**Matching a set ionisation energy within a group of films that contain phosphorus**

Search over 14 films that contain phosphorus for an ionisation energy of 4.126 eV within 0.100 eV. Method: PBEsol in SIESTA, one candidate per run.

Known mean nearest-neighbour distances of the candidates, from earlier calculations:

| candidate | crystal structure | film | mean nearest-neighbour distance (Å) |
|---|---|---|---|
| In2SbP(11-20) | R3m | 8.9 Å | 2.62 |
| RbBa2PCl2(11-20) | P-6m2 | 4.5 Å | 3.03 |
| Li2AgP(0001) | P6_3/mmc | 3.8 Å | 2.53 |
| GaInP2(11-20) | P3m1 | 10.0 Å | 2.40 |
| ZnSiAsP(11-20) | – | 8 Å, As at the surface | 2.32 |
| SrLi4P2(10-10) | R-3m | 6.1 Å | 2.49 |
| Zn2Si2BiAsP2(11-20) | – | 8 Å, Bi at the surface | 2.37 |
| Cs2TiPCl(11-20) | P-6m2 | 4.3 Å | 2.93 |
| Ga2PN(11-20) | R3m | 7.0 Å | 2.03 |
| In2BAsP2(100) | I-4m2 | 3.8 Å | 2.24 |
| AlP(10-10) | wurtzite | 10.1 Å | 2.34 |
| Zn2PI(11-20) | P3m1 | 4.0 Å | 2.36 |
| TlSbPBr(11-20) | R3m | 7.9 Å | 2.75 |
| ZnCdPF(11-20) | P-6m2 | 4.0 Å | 2.28 |

For films that contain phosphorus, earlier results link a larger mean nearest-neighbour distance mostly to a lower ionisation energy. The next candidate is picked accordingly.

The first run, for In2BAsP2(100), gives 4.379 eV.

Too high, hence ZnCdPF(11-20), with mean nearest-neighbour distance 2.28 Å, which is larger. It gives 5.422 eV.

The result for ZnCdPF(11-20) moved away from the target, against the rule of thumb, so mean nearest-neighbour distance is not all that counts. The search continues. To come down, the search turns to a larger mean nearest-neighbour distance: Li2AgP(0001) (mean nearest-neighbour distance 2.53 Å) yields 1.685 eV.

By a straight line through the last two results, the target lies at a mean nearest-neighbour distance of about 2.37 Å, so Zn2Si2BiAsP2(11-20) (2.37 Å) is next: 4.032 eV.

This crystal is therefore the answer, found after four runs.